Search for a target band gap among crystals of space group Cm that contain sulfur

The aim is to find which of 14 crystals of space group Cm that contain sulfur has a band gap of 0.649 eV, within 0.100 eV. The band gap is calculated with r2SCAN in VASP, one candidate at a time.

The following table summarizes the formation energy of the candidates, as obtained in earlier calculations.

| candidate | formation energy (eV/atom) |
|---|---|
| Zn4Te3S | -0.615 |
| Zn2BeHg3S6 | -0.544 |
| Zn2CdHgS4 | -0.701 |
| Sn4Se5S3 | -0.442 |
| Cd2HgSeS2 | -0.583 |
| Mg4TeSe2S | -1.392 |
| Sn4Te2SeS5 | -0.363 |
| Hf2Sn2TeS7 | -1.012 |
| ZnPb3Se2S2 | -0.591 |
| Cu2HgGeTe3S | -0.189 |
| Cd5PbS6 | -0.717 |
| Pb7Te3Se3S | -0.583 |
| Sc2Ge2Te4S | -0.837 |
| Mg4Te3S | -1.167 |

Earlier results for crystals of space group Cm that contain sulfur show that those with a higher formation energy mostly have a smaller band gap. This guides the choice of candidates.

The calculation for Mg4TeSe2S, the first candidate, gives 2.617 eV. This is too high, so the next candidate should have a higher formation energy: Pb7Te3Se3S, with -0.583 eV/atom. It gives 0.803 eV. The last two results, joined by a straight line, indicate a formation energy of about -0.514 eV/atom. The next candidate is therefore Zn2BeHg3S6, whose formation energy of -0.544 eV/atom is closest, and the calculation gives 0.907 eV. The value for Zn2BeHg3S6 runs against the expected trend and lies further from the target. Other factors besides the formation energy play a part, and the search continues. Since the result is above the target, a crystal with a higher formation energy is chosen next. This is Sn4Te2SeS5, whose formation energy is -0.363 eV/atom, and its result is 0.000 eV. A linear estimate from the last two results suggests a formation energy of roughly -0.493 eV/atom. The closest remaining candidate is Sn4Se5S3 (-0.442 eV/atom), which yields 0.716 eV. This crystal meets the target of 0.649 eV within the tolerance, and the search ends after five runs.